Matching a target ionisation energy among sheets that contain hafnium

Among 10 sheets that contain hafnium, a crystal with an ionisation energy of 6.18 eV, within 0.04 eV, was sought. Candidates were calculated one after another with PBE+D3(BJ) in VASP.

Before the search, the mean nearest-neighbour distance of each candidate was known from earlier calculations. The values were these.

```
candidate           form  mean nearest-neighbour distance (Å)
HfTeS       single layer                               2.6640
Hf4TiSe10   single layer                               2.6337
HfSnSe4         2 layers                               2.6860
LiHf2CuSe5      2 layers                               2.5572
ZrHfSeS3    single layer                               2.5631
HfPtSe4         2 layers                               2.5732
Hf4TiS10        2 layers                               2.4978
ZrHf3N4Cl4  single layer                               2.3189
Hf3TiS8         3 layers                               2.4810
ZrHf3Se4S4  single layer                               2.5857
```

Among sheets that contain hafnium, a larger mean nearest-neighbour distance had mostly gone with a lower ionisation energy in earlier results, and the candidates were chosen accordingly. The first candidate, HfPtSe4, gave an ionisation energy of 5.16 eV. Since the value was below the target, the search moved to a smaller mean nearest-neighbour distance with ZrHf3N4Cl4, at 2.3189 Å, which gave 6.66 eV. Since the value was above the target, the search moved to a larger mean nearest-neighbour distance with Hf3TiS8, at 2.4810 Å, which gave 6.17 eV. This was the crystal that had been looked for, and the search ended.